**A search among crystals of space group I-4m2 that contain sulfur for a crystal with a given density**

We look for a crystal among 13 crystals of space group I-4m2 that contain sulfur whose density is 4.39 g/cm³, to within 0.10 g/cm³. Each candidate is calculated separately with PBEsol, using CP2K.

The following table gives the known mean atomic mass of the candidates.

| candidate | mean atomic mass (u) |
|---|---|
| MgZn2S3 | 42 |
| Zn2CdS3 | 57 |
| HfSnS4 | 71 |
| CdHg2S3 | 102 |
| LaAgSO | 74 |
| LiCuAgS2 | 48 |
| LuAgSO | 83 |
| Ga2CuPS2 | 50 |
| TlAgS2 | 94 |
| GeBiSbS4 | 76 |
| CdPbSeS | 108 |
| YAgSO | 61 |
| ZrSnS4 | 56 |

The choice is guided by earlier results for crystals of space group I-4m2 that contain sulfur. In those, crystals with a higher mean atomic mass mostly show a higher density.

We start with LuAgSO and obtain a density of 8.16 g/cm³. Too high. The next candidate should have a lower mean atomic mass, so we take MgZn2S3, whose mean atomic mass is 42 u. Result: 3.41 g/cm³. A straight line through the last two results puts the target at a mean atomic mass of about 50 u. Of the remaining candidates, Ga2CuPS2 (50 u) comes nearest. It gives 4.31 g/cm³. That meets the target of 4.39 g/cm³, so the search stops with this crystal.